InAu6Sb (Pmm2): vary strain along [100] under uniaxial stress until the uniaxial stress is 2.09 GPa (tolerance 0.20 GPa). Calculated with PBEsol using the unnamed code. Runs are available only at -3, -1.5, +1.5 and +3 %.

Initial setting -3 %, result -1.19 GPa. +1.5 % was chosen next because more stretching needs more tensile stress and the value so far is too low. It gives 0.97 GPa. Estimate by straight line: +3.8 %. Next run at +3 %: 2.14 GPa. The result is close enough to 2.09 GPa. Search ends.